# Tuning the lattice parameter c of MgAl2C2 (P-3m1) by share of C replaced by P

The question addressed here is at which share of C replaced by P the lattice parameter c of MgAl2C2 (P-3m1) comes to 5.96 Å within 0.03 Å. Calculations with PET-OMat-S in UPET provide the answer. Runs can be carried out at 0, 8.33, 16.67 and 25 %, and at no other setting.

The first run, at 16.67 %, gives 6.08 Å. To learn which way to move from a value above the target, a second calculation is carried out at 8.33 %. It gives 5.97 Å. This value lies within the tolerance of the target, so the search stops here.